## Isotropic strain as a means to set the band gap of BN (wurtzite)

At which isotropic strain does the band gap of BN (wurtzite) come to 4.88 eV, within 0.01 eV? This is answered with PBEsol in the unnamed code. The calculations cover only the settings -3, -2.4, -1.8, -1.2, -0.6 and 0 %.

At 0 %, the first run gives 4.96 eV. Too high a result at the end of the range leaves only one direction open. The first run gave such a result. The next run therefore uses -1.8 %. It yields 4.84 eV. A straight line through the last two runs reaches the target at about -1.20 %. The nearest setting available is -1.2 %. It gives 4.88 eV. This meets the target of 4.88 eV within the tolerance. The search is complete.

The following table gives every run in this section, in the order in which it was carried out.

```
strain (%)  band gap (eV)
0                    4.96
-1.8                 4.84
-1.2                 4.88
```